Here the surface energy of PtRu2 (Immm) should come out at 3.076 J/m², within 0.007 J/m². The unknown is the thickness of a film with (001) faces. We search for it with PET-MAD-S 1.6 runs in UPET 0.3.1. Only a fixed set of settings is allowed: 4.1, 8.2, 12.2 and 16.3 Å.

The first run is at 16.3 Å. It gives 3.219 J/m². Starting at an extreme setting gave a value that was too high. Only one direction is now open. The next run uses 8.2 Å and returns 3.198 J/m². Closer, but not there yet. Going further, to 4.1 Å, gives 3.074 J/m². This is within the tolerance, so the search ends.

For reference, the runs are set out below in the order in which they were done.

| thickness (Å) | surface energy (J/m²) |
|---|---|
| 16.3 | 3.219 |
| 8.2 | 3.198 |
| 4.1 | 3.074 |